Which of 10 crystals that contain bismuth has an elastic constant C33 of 31 GPa, within 6 GPa? We calculate the elastic constant C33 with PET-OMat-S in UPET, one candidate at a time. The following table collects the mean nearest-neighbour distance of the candidates, as earlier calculations give it.

\begin{tabular}{lrr}
\hline
candidate & structure & mean nearest-neighbour distance (Å) \\
\hline
Sc2AlBiO6 & R3 & 2.023 \\
BaPd2Bi2 & P4/mmm & 2.989 \\
Y2CoAgBi2 & R3m & 2.780 \\
InFeBi2O6 & R3 & 2.124 \\
AlBiO3 & R3c & 1.985 \\
InNi3AgBi & P3m1 & 2.645 \\
GaCd6Bi & R-3m & 3.051 \\
CuAuSnBi & P3m1 & 2.731 \\
LiCo4Bi2P & P4/mmm & 2.391 \\
CaMg2Bi2 & P-3m1 & 3.031 \\
\hline
\end{tabular}

Earlier results for crystals that contain bismuth show that those with a larger mean nearest-neighbour distance mostly have a lower elastic constant C33, and this guides the choice of the next candidate.

The first candidate, InNi3AgBi, gives 153 GPa.

The result lies above the target. We therefore turn to CaMg2Bi2, whose mean nearest-neighbour distance of 3.031 Å is larger, and obtain 55 GPa.

Too high, so we pick a crystal with a larger mean nearest-neighbour distance, namely GaCd6Bi at 3.051 Å. It yields 33 GPa.

With this result, the search has found the crystal it needs.